### Screening films that contain aluminium for work function

To find which of 9 films that contain aluminium has a work function of 4.556 eV within 0.030 eV, candidates are calculated singly with PBE+D3(BJ) in CP2K. The following values of mean nearest-neighbour distance come from earlier calculations on the candidates.

| candidate | crystal structure | film | mean nearest-neighbour distance (Å) |
|---|---|---|---|
| Al4Cu(001) | – | 12 Å, Al at the surface | 2.6301 |
| Al3Ag(010) | C2/m | 5.9 Å | 2.7366 |
| AlCu(001) | – | 7 Å, Al at the surface | 2.5296 |
| Al3CuAg(11-20) | P3m1 | 8.4 Å | 2.5224 |
| Al3CuSn(001) | – | 12 Å, Sn at the surface | 2.6876 |
| LaAl3(0001) | – | 9 Å, Al at the surface | 2.8588 |
| GaAlSb2(11-20) | R3m | 6.6 Å | 2.6719 |
| Al3InCu(001) | – | 12 Å, In at the surface | 2.6599 |
| AlGaBiAs(11-20) | R3m | 6.5 Å | 2.5488 |

Earlier data on films that contain aluminium show that the work function is mostly smaller where the mean nearest-neighbour distance is larger. This holds for films that contain aluminium and directs the search.

The search starts with Al3InCu(001), which gives 3.927 eV.

With the value too low, the next candidate is AlCu(001), with a smaller mean nearest-neighbour distance (2.5296 Å). It yields 4.469 eV.

The result falls short of the target. Al3CuAg(11-20), whose mean nearest-neighbour distance is smaller at 2.5224 Å, follows and gives 4.583 eV.

This is the crystal that was looked for, and the search ends.